This section follows a search for the biaxial strain in its plane that gives InGe2SbS5 (single layer) a band gap of 0.672 eV, within 0.009 eV, the band gap being calculated with PBE in CP2K 2026.2. All structures had first been relaxed with r2SCAN, and the present calculations were carried out on these relaxed structures. At our disposal are runs at the settings 0, +1.2, +2.4 and +3.6 % and at no others, and it is within this set that the answer has to be found.

At 0 %, the starting point, the result is 0.845 eV. The search began at an end of the available settings, where the result proved too high. With every remaining option on the opposite side, the natural next step was +2.4 %, and it produced 0.786 eV. Since the last step moved towards the target without reaching it, the setting is carried on to +3.6 %, which yields 0.671 eV. This meets the target 0.672 eV within the tolerance, which concludes the search after three runs.